# The minimum direct gap of CaSnO3 (R-3) as a function of pressure

We want to find the pressure at which the minimum direct gap of CaSnO3 (R-3) comes to 3.600 eV, to within 0.020 eV, and use PBEsol calculations in GPAW for this purpose. Runs exist for 0, 3, 6, 9 and 12 GPa and for no other settings, so the question has to be answered on this grid.

We start at 0 GPa and obtain 3.367 eV. Since the first run, made at the end of the range, gave a value that was too low, every setting that could raise it lies on the same side. We take 6 GPa next and find 3.589 eV. Since this lies within the tolerance, no further runs are needed. In total the search took two runs.